**A target band gap among crystals that contain zirconium**

One candidate at a time, LDA runs in GPAW 26.7.0 look for a crystal among 9 crystals that contain zirconium with a band gap of 3.2 eV, within 0.1 eV. The structures were relaxed beforehand with PBE, a different method.

Already known for all candidates is the mean atomic mass:

```
candidate     structure  mean atomic mass (u)
ZrHfPb2O6         Fm-3m                 78.01
ZrSi3O8            C222                 25.29
ZrMoCN             P3m1                 53.30
ZrGeTe           P4/nmm                 97.15
BaSrZrSnO6         Pmmm                 53.09
ZrTiSi2          Pmn2_1                 48.82
ZrZn2       cubic Laves                 73.99
BaZrIn3Sn3         P4mm                116.14
BaZrAg2Te4         Cmm2                119.34
```

Among crystals that contain zirconium, those whose mean atomic mass is higher have mostly shown a smaller band gap in earlier results. The search uses this as a guide. First candidate: BaZrIn3Sn3, with a band gap of 0.0 eV. Since the result falls short of the target, the next candidate is chosen with a lower mean atomic mass. This is ZrMoCN, with a mean atomic mass of 53.30 u, and its calculation yields 0.0 eV. The result is too low. Next comes ZrSi3O8, whose mean atomic mass is lower (25.29 u). It gives 4.1 eV. To come down, the next choice is ZrTiSi2, whose mean atomic mass of 48.82 u is higher. It gives 0.0 eV. Search closed without a match. The results so far and the search rule place the wanted crystal at a mean atomic mass between 25.29 u and 48.82 u, but none of the untried candidates falls in that range. The closest result was that of ZrSi3O8, at 4.1 eV.